At which biaxial strain in the (0001) plane does the density of GaAgO2 (P6_3/mmc) come to 7.22 g/cm³, within 0.03 g/cm³? To answer this, PBE calculations are run in Quantum ESPRESSO at several settings. Only the settings -3.6, -2.4, -1.2 and 0 % can be computed.

A first run is made at 0 %. It gives 6.99 g/cm³. Because stretching a crystal usually lowers its density, and the value so far is too low, the workflow moves to -1.2 %. This run gives 7.13 g/cm³. A straight line through the last two runs reaches the target at about -2.0 %. The nearest available setting is -2.4 %, which gives 7.28 g/cm³. At this point the search stops with no match. The results for -2.4 % and -1.2 % enclose the target of 7.22 g/cm³, but both lie outside the tolerance, and no setting exists between them. The closest result belongs to -2.4 %, which gives 7.28 g/cm³. A straight line through the two results meets the target at about -1.9 %.